Target for this search: a density of 12.934 g/cm³ for TaCo3 (Cu3Au type), within 0.020 g/cm³, set by choosing the strain along [111] under uniaxial stress. The runs are done with rMS-RPBEl in VASP. At present, the calculations can be carried out at -3, -1.5, 0, +1.5 and +3 % only.

The first run, at 0 %, gives 12.718 g/cm³. At present the value is too low. Physics tells us that stretching a crystal usually lowers its density, so −1.5 % comes next. Its result is 12.828 g/cm³. From the last two runs, a straight line puts the target at about −2.9 %. Closest to that is −3 %, with a result of 12.932 g/cm³. With this result inside the tolerance, no further runs are needed.